Our question is simple to state: what share of O replaced by As brings the gap between filled and empty levels of SnO2 (rutile) to 0.418 eV, to within 0.050 eV? Calculations with r2SCAN in VASP 6.6.1 will tell us. Runs are available at 0, 3.12, 6.25 and 12.5 % and at no other settings.

Starting at 0 %, the calculation returns 1.795 eV. The value from the first run, made at the end of the range, is too high. The remaining settings all lie on one side, so 6.25 % comes next. It yields 0.324 eV.

Now the target is bracketed by 0 % and 6.25 %. A run at 3.12 %, between the two, gives 0.445 eV. That result is close enough to 0.418 eV, and we can stop. An interpolation between the runs puts the exact target of 0.418 eV at about 3.82 %.